The question here was which of the 12 crystals of space group P6/mmm reaches a density of 6.8 g/cm³ to within 0.2 g/cm³. I used PBE in VASP and calculated the candidates one after the other.

Before calculating anything, I listed the known mean atomic mass of every candidate.

```
candidate  mean atomic mass (u)
Ti6C                      42.74
TiNb2As3                  76.41
Dy3Br                    141.85
NaTi3Bi2                  97.43
ScSi2                     33.71
Sn2Sb2Te                 121.71
Au2TeS3                  102.95
Na2C                      19.33
Si2Sn5                    92.82
Ge2As3                    74.01
ZrBr3                     82.73
Li2Sc                     19.61
```

My choice was guided by a trend in earlier results for crystals of space group P6/mmm: those with a higher mean atomic mass mostly also have a higher density.

1. The search started with Au2TeS3, whose density turned out to be 9.0 g/cm³.
2. The value was too high. I therefore picked Ge2As3, with a lower mean atomic mass of 74.01 u, and got 4.3 g/cm³.
3. Using the last two results for a linear estimate, I expected the target at a mean atomic mass of about 89.40 u. Among the remaining crystals, Si2Sn5 with 92.82 u was the nearest, and its result was 3.2 g/cm³.
4. With Si2Sn5, the search moved away from the target instead of closer, so the mean atomic mass is not all that counts. I still went on with the search. Since the result was below the target, I moved to a higher mean atomic mass and tried NaTi3Bi2 (97.43 u), which gave 6.6 g/cm³.

That meets the target of 6.8 g/cm³ within the tolerance, so this is the crystal I wanted, found after four runs.